Calculations with PBEsol in SIESTA 5.4.2 were used to locate the thickness of a film with (100) faces at which the density of states near the Fermi level of VReSi4 (C2/m) came to 1.37 states/eV per atom, within 0.05 states/eV per atom. The crystal structures had been relaxed with PBE before these calculations. Only the settings 3.9, 7.7, 11.6 and 15.4 Å were available for the calculations.

The search began at 7.7 Å, which gave 0.68 states/eV per atom.

With the value below the target and only one run available, the direction was unknown. A second run at 3.9 Å gave 1.36 states/eV per atom. The target of 1.37 states/eV per atom was thus met within the tolerance, and no further runs were made.